The task is to find the pressure at which PdTe2 (CdI2 type) has a lattice parameter a of 4.064 Å, to within 0.002 Å. The answer is sought through PBE calculations in GPAW. Runs can be performed only at 0, 1, 2 and 3 GPa.

A first run at 0 GPa gives 4.092 Å.

The value so far is too high. Since pressure usually shortens the lattice parameters, the next setting is 2 GPa, which gives 4.063 Å.

That result lies within the tolerance, and the search is complete.

The runs, interpolated, put exactly 4.064 Å at a setting of about 1.93 GPa.